The task is to find, among 8 crystals that contain silver, one whose effective hole mass is 1.04 mₑ within 0.03 mₑ. Candidates are calculated one by one with LDA, using VASP 6.6.1. The structures used here are those obtained from a preceding relaxation with r2SCAN.

As a starting point, the band gap of each candidate is taken from earlier calculations and shown in the table.

```
candidate   structure  band gap (eV)
TaNbAg2O6         R-3           1.41
KAgBr2          P-3m1           1.95
VAg3O4           C2/c           0.82
Ag2SeBr6        Fm-3m           0.60
CaMgAlAgS4        I-4           2.01
Mg2AlAgS4       I-42m           2.20
Zn2AlAgTe4      I-42m           0.90
AgHgSI           Pmma           1.06
```

Earlier results for crystals that contain silver show that those with a larger band gap mostly have a larger effective hole mass. This trend guides the choice of candidates.

We begin with Zn2AlAgTe4, which gives 0.19 mₑ.

Being too low, the value points to a larger band gap. Accordingly, KAgBr2 (1.95 eV) is calculated next, giving 1.02 mₑ.

With this result inside the tolerance, the search among the crystals stops here.